For Th2Zn (I4/mcm), the question is which share of Th replaced by La gives a density of 6.56 g/cm³, within 0.20 g/cm³. Calculations with r2SCAN, run in the unnamed code, are used to answer it. Calculations are available only at the following settings: 0, 25, 50, 75 and 100 %.

We begin at 75 %, where the calculation gives 7.71 g/cm³.

That lies too high. To learn which way the value moves, a second run is made at 100 %. It gives 6.67 g/cm³. This is close enough to 6.56 g/cm³ to stop, after two runs in total.